# Mean nearest-neighbour distance of AlGaAu (P4mm) as a function of thickness of a film with (110) faces

The aim is to find the thickness of a film with (110) faces for which AlGaAu (P4mm) has a mean nearest-neighbour distance of 2.6420 Å, with a tolerance of 0.0020 Å. Each run is a calculation with MACE-MPA-0 in MACE. Results can be looked up for the settings 6.5, 8.6, 10.8 and 12.9 Å, but not for any intermediate setting.

At 6.5 Å, the first run gives 2.6544 Å.

The first run was made at an extreme setting, and the result was above the target. Only one side of the range is left to try. With 8.6 Å the value is 2.6408 Å.

That is close enough to the target of 2.6420 Å, and the search ends after two runs.